# Finding the strain along [010] under uniaxial stress at which Sc3Zn2Ga3CdO12 (Cm) reaches a target volume per atom

We want to know at which strain along [010] under uniaxial stress the volume per atom of Sc3Zn2Ga3CdO12 (Cm) comes to 11.42 Å³, allowing 0.01 Å³ either way. PET-OMAD-S calculations in UPET will tell us. You can only run the calculation at the following settings: -3, -2, -1 and 0 %.

Our first run is at 0 %. The result is 11.55 Å³. So far the value is too high. Since stretching a crystal usually gives it more volume, the next run uses -2 %, which gives 11.47 Å³.

The linear estimate from the last two runs is about -3.3 %. Of the available settings, -3 % is nearest. It gives 11.42 Å³. That meets the target of 11.42 Å³ within the tolerance, and the search ends.